**Adjusting strain along [001] under uniaxial stress to bring BAs (zinc blende) to a target volume per atom**

I want the strain along [001] under uniaxial stress at which BAs (zinc blende) has a volume per atom of 13.67 Å³, to within 0.01 Å³. The runs are PBEsol calculations in GPAW. My calculations are restricted to 0, +0.8, +1.6 and +2.4 %, so the answer has to come from those runs.

Starting point: 0 %, giving 13.60 Å³. The value so far is too low. Since stretching a crystal usually gives it more volume, I moved to +1.6 %, which gives 13.73 Å³.

The linear estimate from the last two runs is about +0.86 %. Nearest setting available: +0.8 %. Result: 13.67 Å³. The result matches the target of 13.67 Å³ closely enough, so I end the search.

All runs described above are listed below in the order I made them.

```
strain (%)  volume per atom (Å³)
0                          13.60
1.6                        13.73
0.8                        13.67
```